### Searching among films that contain aluminium for a target surface energy

Which of the 13 films that contain aluminium reaches a surface energy of 1.08 J/m², within 0.03 J/m²? The candidates are calculated in turn with PET-OMat-S+D3(BJ), using UPET.

For each candidate, the mean nearest-neighbour distance has already been calculated. These values are collected in the following table.

| candidate | crystal structure | film | mean nearest-neighbour distance (Å) |
|---|---|---|---|
| Y2AlGaN4(010) | Cm | 7.0 Å | 1.96 |
| Al2GaSbAs2(11-20) | P3m1 | 4.1 Å | 2.46 |
| AlGa2In2P5(11-20) | R3m | 4.0 Å | 2.37 |
| Al2InP3(11-20) | P3m1 | 8.0 Å | 2.37 |
| AlGa2Sb2As(010) | Imm2 | 8.6 Å | 2.56 |
| AlGaCu2O4(11-20) | P-3m1 | 7.4 Å | 1.85 |
| AlGa4As3P2(11-20) | R3m | 3.9 Å | 2.36 |
| ScAlIn2N4(010) | Cm | 6.9 Å | 1.96 |
| AlGaInP3(010) | Cm | 4.0 Å | 2.35 |
| Al2Ga2InSb5(11-20) | R3m | 8.8 Å | 2.68 |
| Al2PN(11-20) | R3m | 6.9 Å | 1.97 |
| AlGa4As5(100) | I-4 | 18.0 Å | 2.47 |
| Al2GaAsP2(11-20) | P3m1 | 7.9 Å | 2.35 |

Earlier results for films that contain aluminium show that those with a larger mean nearest-neighbour distance mostly have a lower surface energy. This guides the choice of the next candidate.

The search opens with Al2Ga2InSb5(11-20). Its surface energy is 0.64 J/m². This is too low, so a crystal with a smaller mean nearest-neighbour distance is chosen next: AlGaInP3(010), with a mean nearest-neighbour distance of 2.35 Å. It gives 0.82 J/m². From the last two results, a linear estimate places the target near a mean nearest-neighbour distance of 1.87 Å. AlGaCu2O4(11-20), with 1.85 Å, is the nearest candidate left and gives 1.49 J/m². The result exceeds the target. The next candidate therefore has a larger mean nearest-neighbour distance: Al2PN(11-20) (1.97 Å), which gives 0.82 J/m². Too low. We move to a smaller mean nearest-neighbour distance and take Y2AlGaN4(010), whose mean nearest-neighbour distance is 1.96 Å. The result is 1.07 J/m². Since this is within the tolerance, this crystal is the one that was looked for.